Selecting from crystals of space group R-3m by phonon-limited resistivity at 300 K

There are 15 crystals of space group R-3m to choose from. We want a phonon-limited resistivity at 300 K of 55.6 μΩ cm, with a tolerance of 2.0 μΩ cm. The unnamed code computes one candidate at a time with PBEsol. The Drude plasma energies below are taken from earlier calculations, one per candidate.

```
candidate  Drude plasma energy (eV)
RuMo                            8.7
Ta2Al3Ni                        3.5
CuPt                            7.1
RhRu                            9.3
TiW4                            5.6
LaZrN2                          5.5
Sc2AsO                          3.9
TiVC2                           4.8
ScZrN2                          6.6
Sc2AsS                          5.0
ScTiN2                          5.8
Hf3N2                           3.2
YZrN2                           6.2
Re2W3                           7.9
Ga2SbP                          7.9
```

The choice rests on earlier results for crystals of space group R-3m. There, a higher Drude plasma energy mostly comes with a lower phonon-limited resistivity at 300 K.

First candidate: RhRu, with a phonon-limited resistivity at 300 K of 6.0 μΩ cm.

The value is too low. We choose Sc2AsO, whose Drude plasma energy is lower, at 3.9 eV. It returns 65.7 μΩ cm.

A straight line through the last two results puts the target at a Drude plasma energy of about 4.8 eV. Among those left, TiVC2 comes nearest, at 4.8 eV. It gives 22.8 μΩ cm.

Result: no crystal found. According to the rule that guided the search, the Drude plasma energy should fall between 3.9 eV and 4.8 eV. The untried candidates all lie outside this range. The nearest value came from Sc2AsO, with 65.7 μΩ cm. In total, three runs were made.